### Screening crystals of space group F-43m for a target formation energy

Which of 12 crystals of space group F-43m has a formation energy of -0.9820 eV/atom, within 0.1000 eV/atom? The formation energy is calculated for one candidate at a time, with PBE in GPAW 26.7.0. Earlier calculations report the mean nearest-neighbour distance for all candidates. The values are collected in the following table.

| candidate | mean nearest-neighbour distance (Å) |
|---|---|
| Al5AuS8 | 2.36 |
| V4GaS8 | 2.31 |
| MnNiRhPb | 2.73 |
| MnNiGeSn | 2.80 |
| YZnAlPd | 2.87 |
| SiGe2Pb | 2.54 |
| MnCoNiSn | 2.61 |
| NaTlGeF6 | 2.03 |
| ZrSiO4 | 1.69 |
| Li2GaPt | 2.64 |
| InCu2Ag | 2.75 |
| CuAgPdSn | 2.79 |

Among crystals of space group F-43m, a larger mean nearest-neighbour distance mostly goes with a higher formation energy. This follows from earlier results and guides the search.

CuAgPdSn is the first candidate. It gives -0.1324 eV/atom.

This is too high, so the next candidate has a smaller mean nearest-neighbour distance: SiGe2Pb, with 2.54 Å. It gives 0.2261 eV/atom.

Against the rule of thumb, SiGe2Pb gives a value further from the target. The mean nearest-neighbour distance does not tell the whole story. We continue. Since the value is too high, we move to a smaller mean nearest-neighbour distance. The candidate is NaTlGeF6 (2.03 Å), which gives -2.4471 eV/atom.

The last two results, on a straight line, put the target near 2.31 Å in mean nearest-neighbour distance. The nearest remaining candidate, V4GaS8 (2.31 Å), gives -0.9333 eV/atom.

This matches the target of -0.9820 eV/atom. The search stops with this crystal.